To see at which pressure Nb2Co7 (C2/m) attains a lattice parameter a of 4.502 Å, within 0.005 Å, we run a sequence of calculations with PET-OMat-S in UPET 0.3.1. It is worth stating the constraint explicitly: the only settings available for runs are 0, 5, 10 and 15 GPa.

The first run, at 0 GPa, gives 4.571 Å. The value so far is too high. Since pressure usually shortens the lattice parameters, the next setting should lie on the side this indicates, and so we take 10 GPa, which gives 4.503 Å. This result is within the tolerance, so the search is finished.